Screening crystals of space group F-43m by minimum direct gap

This part records a search among 9 crystals of space group F-43m for a minimum direct gap of 0.71 eV, within 0.10 eV. Each candidate was calculated on its own with WC in SIESTA.

The mean atomic mass of each candidate was already known. I list it below.

| candidate | mean atomic mass (u) |
|---|---|
| Hf5GeN8 | 76.9 |
| HgSO4 | 49.4 |
| Si5GeN8 | 23.2 |
| SrZrHfPbO6 | 66.1 |
| SrHfTiPbO6 | 61.7 |
| PtTeS | 118.2 |
| ZnSO4 | 26.9 |
| Li2CuSb | 49.8 |
| CaSO4 | 22.7 |

Among crystals of space group F-43m, the earlier calculations mostly pair a higher mean atomic mass with a smaller minimum direct gap. I applied this rule only to crystals of space group F-43m when choosing the next candidate. I calculated ZnSO4 first. The result was 4.49 eV. That is too high, so I moved to a crystal with a higher mean atomic mass: Hf5GeN8, at 76.9 u. It gave 0.62 eV. Since this result is within the tolerance, I stopped here. This is the crystal the search was for.